Pressure and the mean nearest-neighbour distance of GeSnN2 (I-42d)

The aim was to find the pressure at which the mean nearest-neighbour distance of GeSnN2 (I-42d) reached 2.0157 Å, within 0.0020 Å. Each run was an r2SCAN calculation in VASP. Only 0, 4, 8 and 16 GPa were available as settings for the runs.

The first run, at 0 GPa, gave 2.0404 Å. At this point the result was too high. It is known that pressure usually brings the atoms closer together, so the search moved to 8 GPa. This gave 2.0147 Å. This met the target within the tolerance. In all, two runs were made.